This run series determines the biaxial strain in the (110) plane at which the density of AlBN2 (P-4m2) reaches 3.42 g/cm³, within 0.01 g/cm³. Each run is a PBEsol calculation in Quantum ESPRESSO. Only the settings -1, 0, +1 and +2 % are available for runs.

A first calculation is made at 0 %. It returns 3.39 g/cm³. The current value is too low. It is known that stretching a crystal usually lowers its density. The search therefore moves to -1 %, which gives 3.42 g/cm³. The result matches the target of 3.42 g/cm³ within the tolerance. No further runs are needed.